### Picking a candidate from crystals that contain manganese with a given maximum atomic spin moment

Out of 10 crystals that contain manganese, the goal is one with a maximum atomic spin moment of 3.94 μB, within 0.03 μB. Candidates are calculated one after another with revTPSS in VASP.

The density of states near the Fermi level of every candidate is available from previous calculations, listed below.

\begin{tabular}{lrr}
\hline
candidate & structure & DOS within 0.2 eV of the Fermi level (states/eV per atom) \\
\hline
MnCdTeSe & P3m1 & 0.17 \\
MnCoS & half-Heusler & 0.65 \\
MnFeNiPd & P4mm & 0.64 \\
MnPt & CsCl type & 0.52 \\
MnCu3 & Cu3Au type & 0.62 \\
MnBi & NiAs type & 0.45 \\
MnPd & CsCl type & 0.51 \\
MnNi3 & Cu3Au type & 0.83 \\
Mn2FeSnC & P4/mmm & 0.81 \\
MnSb & NiAs type & 0.56 \\
\hline
\end{tabular}

A rule of thumb from earlier work on crystals that contain manganese: where the density of states near the Fermi level is higher, the maximum atomic spin moment is mostly smaller. This guides the choice here.

First up is MnPt, with a maximum atomic spin moment of 3.88 μB. That is too low, so the next candidate should have a lower density of states near the Fermi level: MnPd, with 0.51 states/eV per atom. It gives 3.93 μB. So this crystal is the one, found after two runs.